Calculations with CHGNet 0.3.0 in the chgnet package determine the elastic constant C13 of 14 crystals that contain magnesium, one at a time, until one comes to 50.5 GPa, within 2.0 GPa.

Below is the volume per atom of each candidate, taken from earlier calculations.

| candidate | structure | volume per atom (Å³) |
|---|---|---|
| Mg5CoO6 | P3m1 | 12.305 |
| MgCuO2 | P3m1 | 11.866 |
| MgCd3Sn4O8 | P3m1 | 17.053 |
| MgCo2O3 | P3m1 | 12.265 |
| MgS | wurtzite | 23.142 |
| MgBe2P2 | P-3m1 | 14.403 |
| MgCd2HgO4 | R3m | 16.279 |
| MgCd2CuO4 | R3m | 14.532 |
| MgCd2CoO4 | R3m | 14.539 |
| MgZn2O3 | P3m1 | 12.370 |
| Mg2SeS | P-4m2 | 25.113 |
| MgHgSe2 | P-4m2 | 28.973 |
| MgCoO2 | P3m1 | 12.265 |
| Mg3WPb3Sb2O14 | P321 | 15.682 |

Earlier data on crystals that contain magnesium show that the elastic constant C13 is mostly lower where the volume per atom is larger. This holds for crystals that contain magnesium and directs the search. For MgCoO2, the first candidate, the elastic constant C13 comes out as 72.0 GPa. With the value too high, the next candidate is MgCd3Sn4O8, with a larger volume per atom (17.053 Å³). It yields 32.0 GPa. A linear estimate from the last two results gives a volume per atom of about 14.839 Å³. Of the remaining candidates, MgCd2CoO4 (14.539 Å³) is closest. It yields 67.3 GPa. Linear estimation places the target at a volume per atom near 15.735 Å³. Among the candidates left, Mg3WPb3Sb2O14 lies nearest, at 15.682 Å³, and its result is 49.4 GPa. The search ends with this crystal, which meets the target of 50.5 GPa after four runs.